**Search over strain along [100] under uniaxial stress for a target mean nearest-neighbour distance of W2MoSi6 (C222)**

I wanted to find the strain along [100] under uniaxial stress at which the mean nearest-neighbour distance of W2MoSi6 (C222) reaches 2.5302 Å, within 0.0010 Å, using MACE-MPA-0 calculations in MACE 0.3.16. Calculations can be carried out at 0, +1.5, +3 and +4.5 % and at no other setting.

At 0 %, the first result was 2.5463 Å.

I started at the end of the available range and got a value that was too high. That leaves only the settings on one side, and I continued with +1.5 %, which gave 2.5407 Å.

A straight line through the last two runs reaches the target at about +4.3 %. The nearest available setting is +4.5 %, which gave 2.5262 Å.

The linear estimate from the two latest runs is +3.7 %. Taking the nearest setting, +3 %, I obtained 2.5332 Å.

I found no setting that gives 2.5302 Å within the tolerance. The settings +3 % and +4.5 % are adjacent, and their results lie on either side of the target without reaching it. Of the two, +3 % comes closest with 2.5332 Å. Interpolating linearly, the target would be reached at about +3.6 %.